At which biaxial strain in the (001) plane does ScN (rock salt) have a density of 4.12 g/cm³, to within 0.01 g/cm³? Calculations with PW91 in Quantum ESPRESSO 7.5 are used to answer this. The available settings are 0, +1.2, +2.4 and +3.6 %, and runs at settings in between are not possible.

Starting at +1.2 %, the calculation gives 4.20 g/cm³.

The value so far is too high. Because stretching a crystal usually lowers its density, the next run uses +3.6 %, which gives 4.05 g/cm³.

The linear estimate through the last two points is about +2.5 %. At +2.4 %, the nearest setting available, the result is 4.12 g/cm³.

This lies within the tolerance, so the search ends here.

All of the runs mentioned above appear in the following table, in the order they were carried out.

<table>
<tr><th>strain (%)</th><th>density (g/cm³)</th></tr>
<tr><td>1.2</td><td>4.20</td></tr>
<tr><td>3.6</td><td>4.05</td></tr>
<tr><td>2.4</td><td>4.12</td></tr>
</table>